To find out at which biaxial strain in the (100) plane the strain normal to the plane of Si2GeO6 (C222) equals −1.1 % to within 0.2 %, a series of PET-OMat-S calculations was run in UPET 0.3.1. Only the settings -2, -1, +1 and +2 % were available for the runs.

Starting at −2 %, the calculation returns 2.0 %.

It is known that a crystal that is stretched in a plane usually gets thinner across it. As the current value was too high, this pointed towards −1 %, and that run returned 1.0 %.

Drawing a straight line through the last two results, the target would be reached at about +1.1 %. The closest setting available is +1 %, and it gives −1.0 %.

This meets the target: at +1 % the result is −1.0 %, after three runs in total.